One candidate at a time, PET-OMat-S calculations in UPET give the Debye temperature of 10 crystals that contain hafnium, with the aim of reaching 383 K within 10 K.

Earlier calculations provide the mean nearest-neighbour distance for every candidate, as listed in the table.

| candidate | structure | mean nearest-neighbour distance (Å) |
|---|---|---|
| MgHfAs2 | I-42d | 2.6115 |
| Zr3Hf3AlSn | R3 | 2.8392 |
| HfNb2VN4 | P2/m | 2.1744 |
| HfTi5Ge4 | P4/m | 2.6210 |
| HfTi3C4 | C2/m | 2.1739 |
| Hf4TiCrC2N4 | Amm2 | 2.1634 |
| HfW2MoN4 | Pm | 2.1955 |
| HfTaNb2N4 | P4mm | 2.2202 |
| Zr3Hf4IrSi8 | Pm | 2.5734 |
| HfNb2WO8 | C2/m | 2.0564 |

Since earlier results for crystals that contain hafnium show that those with a larger mean nearest-neighbour distance mostly have a lower Debye temperature, the mean nearest-neighbour distance of each candidate offered a guide to where its Debye temperature would lie. Hf4TiCrC2N4 is calculated first. Its Debye temperature is 553 K. With the value too high, a candidate with a larger mean nearest-neighbour distance follows. Zr3Hf4IrSi8, whose mean nearest-neighbour distance is 2.5734 Å, gives 378 K. This is the crystal sought, since its result meets the target of 383 K.